Adjustment of biaxial strain in the (0001) plane to meet a band gap specification for K2NaCl3 (P-3m1)

Question: at which biaxial strain in the (0001) plane does the band gap of K2NaCl3 (P-3m1) reach 4.858 eV, within 0.006 eV? Calculations with PBEsol in VASP 6.6.1 are used to answer it. The crystal structures had been relaxed with PBE before these calculations. Runs are available only at -2.4, -1.2, 0, +1.2 and +2.4 %.

First, at 0 %: 4.813 eV. That is too low, and one run does not show which way to go. A second run at +1.2 % gives 4.742 eV. A straight line through the last two runs reaches the target at about −0.8 %. The nearest available setting is −1.2 %, which gives 4.862 eV. This lies within tolerance of the target of 4.858 eV, and the search ends after three runs.